At which shear strain between [110] and [001] does SiGe (zinc blende) attain a band gap of 0.417 eV (tolerance 0.020 eV)? This is addressed with r2SCAN calculations performed in the unnamed code. Calculations are available only at the following settings: 0, +1.8, +3.6 and +5.4 %.

Starting at 0 %, the calculation returns 0.774 eV.

An extreme setting was tried first. Its result was too high, which leaves only the settings on one side of it. Of these, +3.6 % is run next and gives 0.558 eV.

The linear estimate is +6.0 %. The nearest setting, +5.4 %, is calculated next and gives 0.403 eV.

This agrees with the target within the tolerance. The search ends after three runs.